## Targeting a specified volume per atom in GaAlP2 (Pm) through control of share of Al replaced by In

This search seeks the share of Al replaced by In for which GaAlP2 (Pm) has a volume per atom of 23.79 Å³, with a tolerance of 0.10 Å³. Each run is a MACE-MPA-0 calculation performed in MACE. Within this study, a crystal can be evaluated at 0, 25, 50, 75 and 100 % only.

The search begins at 75 %, where the result is 23.01 Å³.

The value is too low. Since one run alone does not indicate the direction, a further calculation is performed at 25 %. It yields 21.53 Å³.

Since the last change led away from the target, 100 %, on the other side, is tried next and gives 23.79 Å³.

With this result inside the tolerance, the search is complete after three runs.

For reference, all runs discussed so far are collected below, in chronological order.

```
share replaced (%),volume per atom (Å³)
75,23.01
25,21.53
100,23.79
```